# Search for a target mean nearest-neighbour distance among crystals that contain niobium

Among 15 crystals that contain niobium, we seek one with a mean nearest-neighbour distance of 2.78 Å within 0.03 Å. The mean nearest-neighbour distance is calculated for one candidate at a time with PET-OMat-S in UPET 0.3.1.

For every candidate, the mean atomic mass is available beforehand and is summarized in the table.

```
candidate           mean atomic mass (u)
Li2NbMn3O8 (C2/m)                     29
LiNbMoO6 (R3)                         32
NbIrRu2O8 (Cmm2)                      51
HfNbAl3C4 (P-6m2)                     44
Nb2MoN3 (I4/mmm)                      54
TaNbN2 (Pmma)                         75
TaNbMoSi6 (P222_1)                    60
NbCuRhRu (P4mm)                       90
TiNb (R-3m)                           70
Ta4NbC4 (I4/m)                        96
Nb2CuRu (P4mm)                        88
Li2NbBiO6 (Fm-3m)                     41
Ta4Nb2N3 (Cm)                        106
NbWCN (P4/mmm)                        76
NbW2 (Cmmm)                          154
```

The choice of the next candidate is informed by earlier results for crystals that contain niobium, in which the mean nearest-neighbour distance tends to be larger where the mean atomic mass is higher.

The first candidate is LiNbMoO6, with a calculated mean nearest-neighbour distance of 1.87 Å.

This result is too low, so a crystal with a higher mean atomic mass is chosen next: Ta4Nb2N3, with a mean atomic mass of 106 u. It gives 2.16 Å.

The result being too low, the search proceeds to NbW2, whose mean atomic mass of 154 u is higher. It returns 2.76 Å.

This crystal is therefore the one sought, and the search ends after three runs.